## Tuning the minimum direct gap of ScAlN2 (P-4m2) by biaxial strain in the (001) plane

This section determines the biaxial strain in the (001) plane for which the minimum direct gap of ScAlN2 (P-4m2) is 2.992 eV within 0.005 eV. All runs use PBE in VASP 6.6.1. Runs are available at -2.4, -1.6, -0.8 and 0 % and at no intermediate or further settings.

At 0 %, the first calculation gives 2.923 eV. With the first run at the edge of the range giving too low a value, the search could only move in one direction. -1.6 % was therefore used next and gave 2.992 eV. This is within the tolerance, so the search ends after two runs.